Screening films that contain sodium by ionisation energy

This entry searches 14 films that contain sodium for one whose ionisation energy is 6.713 eV to within 0.100 eV. Candidates are calculated one after another with PBE, using VASP.

The table below lists the band gap for each candidate, taken from earlier calculations.

| candidate | crystal structure | film | band gap (eV) |
|---|---|---|---|
| Na2S(010) | Pnma | 6.5 Å | 1.796 |
| Na2Ag2TeO(100) | Cmm2 | 8.2 Å | 1.518 |
| Na2LiF3(10-10) | P-3m1 | 8.2 Å | 5.142 |
| NaBiTeSe(11-20) | R3m | 4.4 Å | 1.713 |
| KNaTe(001) | Pnma | 4.7 Å | 1.849 |
| NaBiF4(11-20) | R-3m | 4.1 Å | 4.381 |
| NaLaO2(110) | I4_1/amd | 8.5 Å | 1.696 |
| NaAlO2(010) | Pna2_1 | 3.5 Å | 2.591 |
| NaS(11-20) | P6_3/mmc | 4.5 Å | 1.789 |
| Na2Au2TeSe(010) | Amm2 | 4.7 Å | 0.678 |
| Na5I2Cl3(100) | C2/m | 12.3 Å | 3.696 |
| Na6BiSb(11-20) | P-6m2 | 5.4 Å | 0.400 |
| Na4IrO4(001) | I4/m | 7.1 Å | 0.249 |
| NaLiAl2S4(11-20) | P3m1 | 9.6 Å | 2.310 |

Among films that contain sodium, a larger band gap has generally gone together with a higher ionisation energy in earlier results, which helps to decide which candidate to try.

First to be calculated is NaAlO2(010), which comes out at 5.300 eV. Since the result lies below the target, the next candidate should have a larger band gap. The crystal Na5I2Cl3(100), with 3.696 eV, gives 6.666 eV. The crystal Na5I2Cl3(100) meets the target with 6.666 eV, after two runs.